## A target maximum zone-centre phonon frequency without LO shift among crystals that contain sulfur

A maximum zone-centre phonon frequency without LO shift of 306.30 cm⁻¹, within 7.00 cm⁻¹, is wanted from one of 9 crystals that contain sulfur. Calculations with PET-MAD-S 1.6 in UPET 0.3.1 test the candidates one after another.

The volume per atom of every candidate is known from earlier calculations. The table lists them.

```
candidate,structure,volume per atom (Å³)
WTeSO9,P3m1,11.798
In2CuAsS2,I-4m2,23.476
Zn6TeSe3S2,P3m1,22.600
Cd2PbS3,I-4m2,28.415
WMo2S9,P-3m1,25.353
CuWPb2S6,I4/m,20.636
NaY2CuS4,Cmcm,21.688
ScGaGeS4,I-4m2,19.539
Li2S3,Cmc2_1,18.947
```

Earlier results on crystals that contain sulfur show volume per atom and maximum zone-centre phonon frequency without LO shift moving in opposite directions in most cases. So a larger volume per atom points to a lower maximum zone-centre phonon frequency without LO shift.

Starting with Zn6TeSe3S2, we obtain 325.18 cm⁻¹. We need to come down, so we choose In2CuAsS2, whose volume per atom is larger, at 23.476 Å³. This gives 302.67 cm⁻¹. This crystal fits. No further candidate is needed.